### Which biaxial strain in the (0001) plane gives Ga2InN3 (P3m1) the volume per atom we want?

The task is to find the biaxial strain in the (0001) plane at which Ga2InN3 (P3m1) has a volume per atom of 13.570 Å³, within 0.040 Å³, using PET-OMat-S calculations in UPET 0.3.1. Not every setting is open to calculation. Runs can be carried out at -2, -1, 0, +1 and +2 % only.

A first calculation is made at 0 %. It returns 13.172 Å³.

It is well established that stretching a crystal usually gives it more volume. Given that the current value is too low, +2 % is the natural next choice, and it yields 13.575 Å³. That meets the target: at +2 %, the value is 13.575 Å³, after two runs in all.